The task is to find the pressure at which the volume per atom of Si3GeSnC3 (P3m1) reaches 13.997 Å³, to within 0.060 Å³. Calculations with GFN1-xTB in tblite 0.8.0 are used to answer it. The settings that can be calculated are 0, 1.5, 3, 4.5 and 6 GPa. Values in between cannot be run.

The first run, at 6 GPa, gives 13.124 Å³. The value so far is too low. Since pressure lowers the volume per atom, the next setting is 4.5 GPa, on the side this indicates. It gives 13.727 Å³. That was in the right direction but short of the target. Going further, to 1.5 GPa, gives 14.028 Å³. The value falls within tolerance, which concludes the search after three runs. Interpolation between the runs suggests that 13.997 Å³ exactly corresponds to about 1.81 GPa.

The runs described above are listed below in the order in which they were carried out.

| pressure (GPa) | volume per atom (Å³) |
|---|---|
| 6 | 13.124 |
| 4.5 | 13.727 |
| 1.5 | 14.028 |